Which of 8 crystals of space group Pm has a shear modulus of 18 GPa, within 3 GPa? Candidates were calculated one at a time with MACE-MPA-0 in MACE.

Each candidate's volume per atom, known from previous calculations, is shown in the table below.

```
candidate        volume per atom (Å³)
Zn2BeHgTe4                      29.59
ReMo3Sb2S4                      19.03
Mg5Cd2Hg3TeSeS8                 26.39
Ta4NbCr3C4                      12.46
CdSnH2O4                        10.60
Mn3Co4WP4                       11.42
ZrTi3Al3Ga                      16.77
AlBSbAs                         20.93
```

The candidates were ordered using earlier results for crystals of space group Pm: in those, a larger volume per atom mostly meant a lower shear modulus. The search began with CdSnH2O4, which gave 51 GPa. Being too high, the result pointed to a larger volume per atom. ReMo3Sb2S4 (19.03 Å³) was calculated next and gave 51 GPa. The value was above the target. A larger volume per atom was needed, and Zn2BeHgTe4, at 29.59 Å³, gave 20 GPa. This one fell within the tolerance and was taken as the result of the search for 18 GPa.